### Adjustment of pressure to reach the required density of states near the Fermi level of ThCr2Ge2 (I4/mmm)

The task was to find the pressure at which the density of states near the Fermi level of ThCr2Ge2 (I4/mmm) reached 0.76 states/eV per atom, within 0.01 states/eV per atom. This was determined with PBEsol calculations in the unnamed plane-wave code. The available runs covered 0, 2.5, 5 and 7.5 GPa, and nothing in between or beyond.

A first calculation at 0 GPa returned 0.69 states/eV per atom.
The search started from an end setting, where the value was found to be too low. This left settings on one side only. 5 GPa followed and yielded 0.76 states/eV per atom.
This satisfied the target value, 0.76 states/eV per atom, within the tolerance. The search was stopped after two runs.